# A wanted transverse speed of sound among crystals that contain aluminium

Which of these 11 crystals that contain aluminium has a transverse speed of sound of 4.33 km/s, within 0.10 km/s? I calculate the transverse speed of sound one candidate at a time, with MACE-MPA-0+D3(BJ) in MACE 0.3.16. I start from the volumes per atom calculated earlier for each candidate.

```
candidate            volume per atom (Å³)
Sc2AlGa2N5 (C2/m)                  10.042
Al2Ga2InP5 (Pm)                    21.300
Al2Ga2SbAs3 (Cmm2)                 24.129
ScAlO3 (R3c)                        9.790
Al2InSi3C3N3 (P31m)                11.007
YAl3O6 (R3)                         9.688
Sc2Al2InN5 (I4/mmm)                10.566
AlGa2InSbP3 (Pm)                   23.355
AlIn2Si3C3N3 (P31m)                11.725
LaAlO3 (R-3c)                      10.943
AlGaPN (P3m1)                      15.299
```

Earlier results for crystals that contain aluminium show that those with a larger volume per atom mostly have a lower transverse speed of sound. I use this to choose candidates. I start with AlGaPN. Its transverse speed of sound comes out at 3.26 km/s. Too low a result was obtained, and the next candidate, YAl3O6, was picked for its smaller volume per atom of 9.688 Å³. Its result is 4.75 km/s. A linear estimate gives a volume per atom of about 11.270 Å³. Among the remaining candidates, Al2InSi3C3N3 is closest with 11.007 Å³. It gives 5.24 km/s. The rule of thumb fails for Al2InSi3C3N3: its result moved away from the target. The volume per atom alone is not enough. I continue. Since the value is too high, a crystal with a larger volume per atom is chosen next. This is AlIn2Si3C3N3, with 11.725 Å³, and it gives 4.42 km/s. This crystal fits, which ends the search.